### Tuning the density of HfNb2VN4 (P2/m) by biaxial strain in the (100) plane

The target is a density of 9.456 g/cm³ for HfNb2VN4 (P2/m), with a tolerance of 0.010 g/cm³. The setting varied is the biaxial strain in the (100) plane. Each run uses PET-OMAD-S in UPET. Only the settings -1.6, -0.8, 0, +0.8 and +1.6 % were available for the runs.

At -0.8 %, the calculation yields 9.596 g/cm³. The value obtained so far is too high. Since stretching a crystal usually lowers its density, the search moves to 0 %. This run gives 9.525 g/cm³. By a linear estimate, the target lies at roughly +0.78 %. The run is made at +0.8 %, the nearest available setting. It returns 9.457 g/cm³. This is close enough to the target value of 9.456 g/cm³. The search therefore ends.